It was to be determined at which thickness of a film with (110) faces the minimum direct gap of InAs (zinc blende) comes to 0.479 eV within 0.060 eV. Calculations were performed with GPAW at the PBE level. Runs are available at 4.4, 8.8, 13.1 and 17.5 Å only.

At 8.8 Å, a value of 0.791 eV was obtained in the first run. With the value above the target and only one run available, a second point was required. At 17.5 Å, 0.336 eV was obtained. As the results at 8.8 Å and 17.5 Å enclose the target, a run at 13.1 Å was carried out next. The result was 0.498 eV. This lies within the tolerance, and the search is ended.